Dependence of the maximum zone-centre phonon frequency without LO shift of CdHgPBr (Pmm2) on strain along [010] under uniaxial stress

The strain along [010] under uniaxial stress at which the maximum zone-centre phonon frequency without LO shift of CdHgPBr (Pmm2) reaches 363.78 cm⁻¹, within 0.60 cm⁻¹, is sought by calculations with PBEsol in VASP. Runs are possible only at the following settings: 0, +0.5, +1 and +1.5 %.

A value of 371.30 cm⁻¹ results from the initial run at 0 %. The first run was made at one end of the available settings, and its value was too high. Only settings on one side remain, so +1 % was run next. It gave 364.19 cm⁻¹. The result is close enough to 363.78 cm⁻¹, so the search is ended. In total, two runs were made.